We seek the biaxial strain in the (0001) plane at which MoSe2 (P6_3/mmc) has a strain normal to the plane of −0.92 %, to within 0.20 %, and we use MACE-MPA-0+D3(BJ) in MACE to find it. The setting must come from the list -3, -1.5, +1.5 and +3 %, as these are the only values at which a run is possible.

The first run, at −1.5 %, gives 0.84 %. So far the value is too high. Given that a crystal that is stretched in a plane usually gets thinner across it, the search turns to +3 %, where the calculation yields −1.61 %. Drawing a straight line through the last two results, we expect the target at about +1.7 %. The nearest setting we can use is +1.5 %, which yields −0.83 %. This meets the target −0.92 % within the tolerance and ends the search after three runs.

The following table lists every run described above, in the order in which it was made.

\begin{tabular}{lr}
\hline
strain (\%) & normal strain (\%) \\
\hline
-1.5 & 0.84 \\
3 & -1.61 \\
1.5 & -0.83 \\
\hline
\end{tabular}